ZnO (zinc blende): adjusting the pressure to match a given lattice parameter a

The task: find the pressure at which ZnO (zinc blende) has a lattice parameter a of 4.4563 Å, give or take 0.0050 Å. Each trial is a rigid-ion Morse calculation run in LAMMPS. For this exercise, a calculation can be done at 0, 3, 6, 9 and 12 GPa, but not in between or beyond these values.

Run one is at 0 GPa and yields 4.5346 Å.
The value so far is too high. Since pressure usually shortens the lattice parameters, the next setting should be 3 GPa. It gives 4.5064 Å.
A straight line through the last two runs reaches the target at about 8.3 GPa. The nearest available setting is 9 GPa, and it gives 4.4577 Å.
We are within the tolerance now, and the search stops.